Here 12 crystals that contain niobium are searched for a density of states near the Fermi level of 0.59 states/eV per atom, within 0.03 states/eV per atom, with one candidate at a time calculated by PBE in Quantum ESPRESSO.

Listed below is the mean nearest-neighbour distance of each candidate, taken from earlier calculations.

| candidate | structure | mean nearest-neighbour distance (Å) |
|---|---|---|
| ZrNbSiC | R3m | 2.36 |
| Nb3Rh | Pm-3n | 2.66 |
| BaSrNb2O6 | Fm-3m | 2.22 |
| NbCo2Ir | P4/mmm | 2.64 |
| Nb3Al5 | Pmmm | 2.76 |
| Sc2TaNbSe6 | R3 | 2.65 |
| Ti3Nb | Cu3Au type | 2.92 |
| NbWMoSi6 | I4mm | 2.63 |
| HfNbC2 | P4/mmm | 2.27 |
| NbCu | R-3m | 2.75 |
| NbGeSnC | Pmm2 | 2.24 |
| ZrTi2Nb2N5 | R3m | 2.18 |

Since earlier results for crystals that contain niobium show a larger mean nearest-neighbour distance mostly going with a higher density of states near the Fermi level, the candidates are chosen accordingly.

To begin with, Nb3Rh is calculated and yields 0.76 states/eV per atom.

Next, because the value is too high, comes NbCo2Ir, whose mean nearest-neighbour distance of 2.64 Å is smaller. Its result is 0.81 states/eV per atom.

The result for NbCo2Ir went the wrong way, which shows that the mean nearest-neighbour distance is not the only thing that counts. The search continues from here. Since the result is too high, the next candidate has a smaller mean nearest-neighbour distance. This is ZrNbSiC, at 2.36 Å, and it gives 0.71 states/eV per atom.

That is too high, so a crystal with a smaller mean nearest-neighbour distance comes next: NbGeSnC, whose mean nearest-neighbour distance is 2.24 Å. It gives 0.60 states/eV per atom.

Since this is within the tolerance of the target value, this crystal is the one that was looked for, found after four runs.